Task: find which of 10 cerium-doped crystals that contain oxygen has a change in volume per atom of 4.103 %, within 0.200 %. The change in volume per atom is calculated for one candidate at a time with MACE-MPA-0 in MACE.

The candidates and their distances to the site's neighbours, as obtained in earlier calculations, are listed here.

| candidate | crystal structure | defect | mean distance to neighbours (Å) |
|---|---|---|---|
| Ta2O5 | C2/c | Ce-doped, cell of 42 atoms | 2.2366 |
| Al3GaO6 | R3 | Ce-doped, cell of 40 atoms | 2.2763 |
| Sc2AlInO6 | R3 | Ce-doped, cell of 40 atoms | 2.2596 |
| HfO2 | P4_2/nmc | Ce-doped, cell of 24 atoms | 2.2589 |
| AlGaO3 | R32 | Ce-doped, cell of 40 atoms | 2.2509 |
| In2O3 | Ia-3 | Ce-doped, cell of 40 atoms | 2.2682 |
| La2O3 | P-3m1 | Ce-doped, cell of 30 atoms | 2.4675 |
| La2Ti2O7 | Cmc2_1 | Ce-doped, cell of 44 atoms | 2.4259 |
| Y2O3 | Ia-3 | Ce-doped, cell of 40 atoms | 2.2962 |
| SrTiO3 | I4/mcm | Ce-doped, cell of 40 atoms | 2.1736 |

For cerium-doped crystals that contain oxygen, earlier results link a larger distance to the site's neighbours to a mostly smaller change in volume per atom. The next candidate is chosen on that basis.

Run 1: Ce-doped Sc2AlInO6, 2.291 %. Below target. The next candidate, Ce-doped SrTiO3, has a smaller distance to the site's neighbours of 2.1736 Å and returns 4.056 %. Ce-doped SrTiO3 gives 4.056 %, which is within tolerance. The search is complete after two runs.